## Finding the biaxial strain in the (001) plane that gives Zr2Ag (I4/mmm) a target density of states near the Fermi level

Runs with PBEsol in Quantum ESPRESSO 7.5 are used to find the biaxial strain in the (001) plane at which the density of states near the Fermi level of Zr2Ag (I4/mmm) equals 0.577 states/eV per atom within 0.004 states/eV per atom. Calculations are available only at the following settings: -0.75, 0, +0.75 and +1.5 %.

The first run, at +0.75 %, gives 0.594 states/eV per atom.

The value is above the target, but the direction is not yet known, so we try +1.5 %. This gives 0.578 states/eV per atom.

That falls within the tolerance, which ends the search. It took two runs in total.